### Searching among sheets that contain tin for a target electron affinity

Among 10 sheets that contain tin, we look for one with an electron affinity of 5.635 eV, within 0.080 eV. Each candidate is calculated in turn, using PBE in VASP 6.6.1.

The following table collects the band gap of the candidates, as found in earlier calculations.

```
candidate,band gap (eV)
Zn2SnBr6,2.757
SiGeSn2S8,0.782
ZrSn3Se8,0.243
MgSnI6,1.050
SnCl2,2.387
CdSnCl4,3.047
Cd2SnBr6,2.611
Hg2SnBr6,1.581
HfSn2SeS5,0.585
Ge6Sn2Se5S3,1.081
```

Earlier results for sheets that contain tin show that those with a larger band gap mostly have a smaller electron affinity. This guides the choice of the next candidate.

We calculate SnCl2 first and obtain 4.392 eV.

Since this falls short, we choose a candidate with a smaller band gap, namely MgSnI6 (1.050 eV). Its result is 5.361 eV.

A straight line through the last two results puts the target at a band gap of about 0.672 eV. Of the candidates left, HfSn2SeS5 comes nearest (0.585 eV), and it gives 5.582 eV.

This is the crystal we were looking for, and the search ends here.